For ZnNi2Ge (Heusler), we search for the pressure that gives a lattice parameter a of 5.7179 Å within 0.0030 Å. The runs use PBEsol in VASP. Calculations are available only at 0, 1.5, 3 and 6 GPa.

We start at 0 GPa. This gives 5.7278 Å. The value so far is too high. Since pressure usually shortens the lattice parameters, the next run uses 3 GPa. It gives 5.6970 Å. Drawing a straight line through the last two results points to about 1.0 GPa. At the nearest setting, 1.5 GPa, the result is 5.7121 Å. Between the neighbouring settings 0 GPa and 1.5 GPa, the result passes through the target of 5.7179 Å. Neither setting is within the tolerance. The nearest result is 5.7121 Å at 1.5 GPa. By linear interpolation, the target would be reached at about 0.9 GPa.